Looking for the share of Ag replaced by Co that gives Ag (fcc) the wanted lattice parameter a

Looking for the share of Ag replaced by Co that puts the lattice parameter a of Ag (fcc) at 3.640 Å to within 0.030 Å, using PBEsol calculations in VASP 6.6.1. The available settings are limited to 0, 25, 75 and 100 %, and the answer must be sought among these.

The first run, at 0 %, gives 4.053 Å. Since the first run already used an extreme setting and its value was too high, the search can only move one way. 75 % is next and gives 3.631 Å. Close enough to 3.640 Å, so we're done. Interpolated between runs, exactly 3.640 Å would come at roughly 73.4 %.